## Targeting a specified minimum direct gap in LiScF4 (R-3m) through control of pressure

This search seeks the pressure for which LiScF4 (R-3m) has a minimum direct gap of 5.817 eV, with a tolerance of 0.005 eV. Each run is a PBE calculation performed in VASP 6.6.1. Within this study, a crystal can be evaluated at 0, 2.5, 5 and 7.5 GPa only.

At 0 GPa, the initial calculation yields 5.886 eV. The first run lay at the limit of the available settings, and its value is too high. Of the settings left, 2.5 GPa is taken next. The result is 5.850 eV. A straight line through the last two results reaches the target at about 4.8 GPa. The nearest available setting, 5 GPa, gives 5.816 eV. This is within the tolerance around the target, and no further runs are needed. The search required three runs in total.

The runs described above are listed below in the order in which they were carried out.

\begin{tabular}{lr}
\hline
pressure (GPa) & minimum direct gap (eV) \\
\hline
0 & 5.886 \\
2.5 & 5.850 \\
5 & 5.816 \\
\hline
\end{tabular}